Here we search for one setting. What biaxial strain in the (001) plane brings the volume per atom of TiMoCN (Cm) to 10.789 Å³? We accept any result within 0.020 Å³. The runs use SevenNet 0.13.0 with SevenNet-0. Keep in mind that we cannot pick any setting we like. Runs exist for -3.6, -2.4, -1.2 and 0 % and nothing else.

First try: 0 %. This gives 10.945 Å³. Physics tells us that stretching a crystal usually gives it more volume. The value is too high, so we step to -1.2 %. The result is 10.797 Å³. That meets the tolerance. No further runs are needed.